**La2AlFeO6 (C2/m): adjusting the biaxial strain in the (001) plane to reach a given volume per atom**

Our question concerns La2AlFeO6 (C2/m): what biaxial strain in the (001) plane brings its volume per atom to 12.230 Å³, give or take 0.030 Å³? To find out, we run MACE-MPA-0 calculations in MACE 0.3.16. Only -1.2, 0, +1.2 and +2.4 % are available as settings for the runs, and any answer must be chosen from among them.

We begin with a run at 0 %, which gives 11.867 Å³.

Since the value is too low and stretching a crystal usually gives it more volume, there is no need to test settings on the other side. The next run, at +2.4 %, produces 12.247 Å³.

This lies within the tolerance of the target, so the search ends here.